# Searching among crystals that contain cadmium for a target Debye temperature

Using PET-OMat-S+D3(BJ) in UPET, we calculate the Debye temperature of 11 crystals that contain cadmium one at a time until one comes to 261.87 K, within 5.00 K.

From earlier calculations, the candidates have these values of mean nearest-neighbour distance:

| candidate | structure | mean nearest-neighbour distance (Å) |
|---|---|---|
| Cd5HgTe3Se3 | Cm | 2.696 |
| Al3GaCd2Se8 | C2 | 2.444 |
| Cd6Te2SeS3 | P31m | 2.599 |
| MgZnCd2Te4 | P3m1 | 2.740 |
| MgZn2Cd3S6 | P3m1 | 2.410 |
| MgCdHg2SeS3 | Pm | 2.515 |
| Mg5Cd6HgTe6S6 | P31m | 2.612 |
| Cd6TeS5 | P31m | 2.560 |
| Zn3CdSeS3 | R3m | 2.381 |
| Cd2HgTe3 | I-4m2 | 2.828 |
| MgZn2Cd3Hg2Te8 | C2 | 2.710 |

The choice is guided by what earlier results show for crystals that contain cadmium, namely that a larger mean nearest-neighbour distance mostly comes with a lower Debye temperature.

Our first choice is Cd6TeS5. Its Debye temperature is 193.98 K.

The result lies below the target. We therefore move to Zn3CdSeS3, with a smaller mean nearest-neighbour distance of 2.381 Å, and obtain 286.86 K.

A linear estimate based on the last two results suggests a mean nearest-neighbour distance of about 2.429 Å. We therefore calculate Al3GaCd2Se8, whose mean nearest-neighbour distance of 2.444 Å is the nearest remaining, and find 236.21 K.

From a straight line through the last two results, the target should lie at a mean nearest-neighbour distance of about 2.412 Å. Among the remaining crystals, MgZn2Cd3S6 is closest with 2.410 Å. Its result is 260.27 K.

So this crystal is the answer, matching 261.87 K closely enough.